This search varies the pressure for HfTiV4H8 (I-4). The target is a mean nearest-neighbour distance of 1.7742 Å, give or take 0.0020 Å. The calculations use r2SCAN in VASP. The runs are limited to 0, 4, 8 and 16 GPa.

The search begins with a run at 0 GPa, which gives 1.8162 Å. The current value is too high. The next setting follows from physics, because pressure usually brings the atoms closer together. We choose 4 GPa. It yields 1.8047 Å. The last two runs, joined by a straight line, hit the target near 14.6 GPa. The closest available setting is 16 GPa, which gives 1.7754 Å. The tolerance is met, so the search ends. It took three runs in total.